# Controlling the mean nearest-neighbour distance of Si (P6_3/mmc) by biaxial strain in the (10-10) plane

The question is at which biaxial strain in the (10-10) plane the mean nearest-neighbour distance of Si (P6_3/mmc) reaches 2.3526 Å, within 0.0007 Å. Calculations with PBEsol in GPAW answer it. Calculations are available only at -1, -0.5, 0, +0.5 and +1 %, so the answer must be chosen from these settings.

Starting at 0 % gives 2.3507 Å. It is known that stretching a crystal usually moves its atoms apart. The present value is too low, so the search moves to +1 % and obtains 2.3542 Å.

From a linear estimate based on the last two runs, the target should lie near +0.54 %. The run at +0.5 %, the nearest available setting, gives 2.3525 Å. The target of 2.3526 Å is thereby reached within the tolerance, after three runs in total.